The target is a Debye temperature of 477.30 K ± 6.00 K. Among 9 crystals of space group Cmmm, candidates are calculated one by one using MACE-MPA-0 (MACE 0.3.16).

Previously calculated volumes per atom for all candidates are as follows.

| candidate | volume per atom (Å³) |
|---|---|
| Fe5NiPt2 | 12.970 |
| Co3Ru | 11.806 |
| Al6Ni5Cu | 12.137 |
| CeNi4Ge | 14.261 |
| Hf3NbO8 | 10.814 |
| MnFe2Ni5 | 11.328 |
| Co3Pd | 12.224 |
| Ba3Zr2HfO9 | 15.238 |
| Hf3WO8 | 12.712 |

Candidates are ordered using a trend found earlier for crystals of space group Cmmm, in which a larger volume per atom mostly goes with a lower Debye temperature.

The first calculation, for MnFe2Ni5, yields 502.91 K. Since the result is too high, the next candidate has a larger volume per atom. Co3Ru, with 11.806 Å³, gives 506.02 K. Contrary to the rule, the result for Co3Ru is further from the target. Volume per atom therefore does not fully control the result. The next candidate, Co3Pd, has a larger volume per atom of 12.224 Å³, chosen because the last result was too high. Its result is 466.36 K. A straight line through the last two results places the target at a volume per atom of about 12.109 Å³. The closest remaining candidate is Al6Ni5Cu (12.137 Å³), which gives 479.39 K. With this result, the crystal matching the target of 477.30 K is found.